The question is which pressure gives AgCl (rock salt) a minimum direct gap of 3.356 eV, within 0.020 eV. Runs at several settings with PBEsol in Quantum ESPRESSO answer it. For reference, the available settings are 0, 2, 4 and 6 GPa, and no others.

Starting at 0 GPa, the calculation gives 3.058 eV. Since the first run already used the outermost setting and fell short, only one side of the range is left to try. With 2 GPa, the value comes out at 3.147 eV.

A straight line through the last two runs reaches the target at about 6.7 GPa. The nearest available setting is 6 GPa, which gives 3.363 eV. That is close enough to the target of 3.356 eV, and the search stops here.